The question is at which biaxial strain in the (0001) plane the mean nearest-neighbour distance of ZrTaNbVC4 (R3m) comes to 2.2285 Å, within 0.0020 Å. It was answered by calculations with PET-OMat-S using UPET. Results can be obtained at 0, +1, +2 and +3 %, and at no other settings.

The calculation at 0 %, the first of the series, gave 2.2086 Å. Because stretching a crystal usually moves its atoms apart, a value that is too low indicates on which side the next setting should lie. Accordingly, +1 % was tried, with a result of 2.2188 Å. According to a straight line through the two latest results, the target lies at about +2.0 %. At +2 %, the nearest possible setting, 2.2295 Å was obtained. This lies within the tolerance, and the search was ended after three runs.